### Picking out one of the films that contain aluminium by its ionisation energy

This search asks which of 13 films that contain aluminium reaches an ionisation energy of 4.94 eV, within 0.02 eV. We use PBEsol in PySCF and calculate one candidate at a time.

For each candidate, the band gap is known from previous calculations. These values are collected here.

```
candidate,crystal structure,film,band gap (eV)
Al3SbAs2(010),Imm2,18.6 Å,0.42
Al5SbAs4(100),I-4m2,8.2 Å,0.66
InAlSb2(11-20),R3m,4.5 Å,1.21
AlN(110),zinc blende,4.6 Å,1.58
Al3Sb2P(100),Cmc2_1,12.5 Å,1.13
Al2TeC(11-20),R3m,7.3 Å,0.71
AlBAs2(11-20),R3m,7.4 Å,0.65
Al2InAs3(100),I-4m2,8.2 Å,0.93
Al2CS(11-20),R3m,6.9 Å,1.05
AlGaPN(11-20),P3m1,6.9 Å,1.50
Al2InSbAs2(010),Imm2,8.5 Å,0.49
AlSb(110),zinc blende,19.6 Å,0.49
AlB2Sb2As(11-20),P3m1,7.6 Å,0.39
```

A useful guide here comes from earlier results for films that contain aluminium. In these, a larger band gap is mostly found together with a higher ionisation energy, and we chose candidates accordingly.

We start with Al2TeC(11-20). Its ionisation energy is 4.63 eV. We need to bring the value up, so the next crystal should have a larger band gap. We pick InAlSb2(11-20) (1.21 eV) and get 4.93 eV. With this result the crystal meets the requirement, and the search stops.